At which biaxial strain in the (001) plane does the density of MgAg2GeTe4 (I-4) reach 5.559 g/cm³, within 0.004 g/cm³? This is answered here by calculations with PBEsol in GPAW. For reference, the available settings are -2.4, -1.6, -0.8 and 0 %, and no others.

At 0 %, the first calculation yields 5.529 g/cm³. The current value is too low. From physics, stretching a crystal usually lowers its density, so the search steps to -1.6 %. This gives 5.587 g/cm³. From the last two runs, a linear estimate gives roughly -0.83 %. The next run is at -0.8 %, the nearest available setting, with a result of 5.557 g/cm³. This falls within the tolerance, so the search is complete.